Finding the pressure that gives MgZnGeSb2 (P-6m2) a set lattice parameter c

MACE calculations with MACE-MPA-0 guide the search. The target is a lattice parameter c of 16.7823 Å for MgZnGeSb2 (P-6m2), within 0.0200 Å. We vary the pressure. Only a fixed set of settings is available: 0, 0.5, 1 and 1.5 GPa.

Run one uses 0 GPa and yields 16.9118 Å. Here pressure usually shortens the lattice parameters. Our result is too high, so 1 GPa is the sensible next step. It yields 16.7239 Å.

The linear estimate from the last two runs is about 0.69 GPa. The nearest setting we can use is 0.5 GPa. The result is 16.8180 Å. Two neighbouring settings, 0.5 GPa and 1 GPa, enclose the target of 16.7823 Å. Still, both results miss the tolerance, and no setting lies between them. We take 0.5 GPa as the closest, at 16.8180 Å. The straight-line estimate for the target is about 0.69 GPa.